## Tuning the density of CaIn2 (P6_3/mmc) by biaxial strain in the (11-20) plane

Sought: the biaxial strain in the (11-20) plane that gives CaIn2 (P6_3/mmc) a density of 5.28 g/cm³ ± 0.02 g/cm³. Method: r2SCAN. Program: VASP. Calculations are available only at 0, +1.5, +3 and +4.5 %.

The search begins at 0 % with a result of 5.51 g/cm³.

The result is too high. The next setting, +1.5 %, was taken on the side indicated by the fact that stretching a crystal usually lowers its density. It gave 5.39 g/cm³.

The straight line through the previous two results meets the target at roughly +2.9 %, so the next run is at +3 %, the closest setting available. It gives 5.28 g/cm³.

At +3 %, with 5.28 g/cm³, the target of 5.28 g/cm³ is met after three runs.